We look for a crystal among 11 films that contain tin with a surface energy of 1.15 J/m². A result within 0.05 J/m² counts. Each candidate is calculated on its own with MACE-MPA-0 in MACE.

Below is the mean nearest-neighbour distance of each candidate. These numbers are from earlier calculations.

```
candidate       crystal structure    film  mean nearest-neighbour distance (Å)
Sn3Te2(010)                P2_1/m   6.0 Å                                 2.91
CuAuSn8(010)                 C222  17.4 Å                                 2.80
MgSn2O3(010)               P2_1/m   8.0 Å                                 2.06
ZnFeNiSn(110)                P4mm   4.3 Å                                 2.53
AuPdSn8(010)                 C222  17.7 Å                                 2.82
CoNiCuSn(010)              P2_1/m   8.6 Å                                 2.52
HfNiSn(110)          half-Heusler  10.8 Å                                 2.61
Ni3Sn2(100)                  Pnma  10.6 Å                                 2.55
Cs2SnCl6(111)               Fm-3m  12.4 Å                                 2.75
Cu2SnS3(010)                   Cc  17.2 Å                                 2.31
CdSnSb2(11-20)                R3m   9.4 Å                                 2.83
```

Among films that contain tin, a larger mean nearest-neighbour distance mostly goes with a lower surface energy. This is known from earlier results. It guided my choice.

1. The first candidate is AuPdSn8(010). Its surface energy comes out as 0.35 J/m².
2. That value is too low. We move to a smaller mean nearest-neighbour distance and take CoNiCuSn(010), whose mean nearest-neighbour distance is 2.52 Å. The result is 1.15 J/m².

This is within the tolerance of the target. So this is the crystal we were looking for.